Our task concerns Ga3PO7 (R3m). We look for the biaxial strain in the (0001) plane at which its volume per atom is 12.150 Å³, within 0.030 Å³. The calculations use GFN1-xTB and run in tblite. Only the following settings can be chosen for a run: 0, +1, +2 and +3 %.

We begin at 0 %. The first run gives 11.838 Å³. The current value is too low. Here the physics helps, since stretching a crystal usually gives it more volume. The next setting is therefore +2 %. It gives 12.171 Å³. This value lies within the tolerance. The search ends after two runs. One last step is an interpolation between the runs. By that estimate, exactly 12.150 Å³ lies at about +1.87 %.